Goal: a mean nearest-neighbour distance of 2.16 Å, within 0.03 Å, among 12 crystals of three elements. Method: PET-MAD-S 1.6+D3(BJ) in UPET 0.3.1, applied to one candidate after another.

The candidates and their known mean atomic mass:

```json
[
  {"candidate": "Sn2SeS3", "structure": "Cm", "mean atomic mass (u)": 69},
  {"candidate": "ZrHf3S8", "structure": "P2/m", "mean atomic mass (u)": 74},
  {"candidate": "ZrSiC2", "structure": "R3m", "mean atomic mass (u)": 36},
  {"candidate": "Hf5Se8S2", "structure": "P-3m1", "mean atomic mass (u)": 106},
  {"candidate": "Sn3Se2S4", "structure": "P-3m1", "mean atomic mass (u)": 71},
  {"candidate": "Hg4Se3S", "structure": "P-43m", "mean atomic mass (u)": 134},
  {"candidate": "AuPF4", "structure": "Cmmm", "mean atomic mass (u)": 51},
  {"candidate": "NaHS", "structure": "P2_1/m", "mean atomic mass (u)": 19},
  {"candidate": "W3MoO8", "structure": "Imm2", "mean atomic mass (u)": 65},
  {"candidate": "TaNbP2", "structure": "Pc", "mean atomic mass (u)": 84},
  {"candidate": "GaInSb2", "structure": "P3m1", "mean atomic mass (u)": 107},
  {"candidate": "Rb2PdC2", "structure": "P-3m1", "mean atomic mass (u)": 60}
]
```

Among crystals of three elements, a higher mean atomic mass mostly goes with a larger mean nearest-neighbour distance. Earlier results show this. It guides which candidate to try next.

Starting with Hf5Se8S2, we obtain 2.63 Å. Too high. The next choice is Rb2PdC2, whose mean atomic mass is lower, at 60 u. Its result is 2.15 Å. This is the crystal we were looking for. Its result matches the target, 2.16 Å.